# Setting the lattice parameter a of Zr3HfSe8 (P-43m) by varying the pressure

For Zr3HfSe8 (P-43m), the pressure giving a lattice parameter a of 6.463 Å (within 0.002 Å) is determined by a series of LDA runs in VASP. No settings other than 0, 0.5, 1 and 2 GPa were considered in the runs.

The first calculation, at 0 GPa, results in 6.484 Å. The result is too high, and pressure usually shortens the lattice parameters. The next setting is therefore 1 GPa, for which 6.462 Å is obtained. The target of 6.463 Å is met within the tolerance, and the search is stopped.